This section identifies which of 14 crystals of space group R-3 has a density of 4.114 g/cm³, within 0.300 g/cm³. The density is calculated for one candidate at a time with PBEsol in VASP 6.6.1.

The mean atomic mass of each candidate is already known and is listed below.

```
candidate,mean atomic mass (u)
WMo6,109
TiRuBi2O6,66
LiAsCl6,37
La2MnZnO6,49
LiTi8O13,27
LaScB2Se6,68
La2AlRuO6,50
Zn2SiSnO6,37
CaLa2CrO6,47
Na2MoSnO6,36
TiTa6,162
Li2NbSbSe6,70
InAgGe2O6,46
La2YAlO6,49
```

Earlier results for crystals of space group R-3 show that those with a higher mean atomic mass mostly have a higher density. This trend guides the choice of candidates. Calculated first, La2AlRuO6 has a density of 7.264 g/cm³. This is too high, so a crystal with a lower mean atomic mass is taken next: LiTi8O13, whose mean atomic mass is 27 u. It gives 4.207 g/cm³. This crystal thus meets the target of 4.114 g/cm³ within the tolerance and ends the search after two runs.